You want to know what biaxial strain in the (001) plane brings the in-plane stress of NiW (P4/mmm) to 4.206 GPa, give or take 0.700 GPa. I find out with LDA in SIESTA. The available runs cover -1.6, -0.8, +0.8 and +1.6 %, with nothing in between.

My first run is at +1.6 %. It gives 7.927 GPa. At this point the result is too high, and more stretching needs more tensile stress. That points to -0.8 %, and the run there gives -1.916 GPa. From the last two runs, a linear estimate gives about +0.69 %. The nearest available setting is +0.8 %, and there I get 4.069 GPa. This meets the target 4.206 GPa within the tolerance, so no further runs are needed.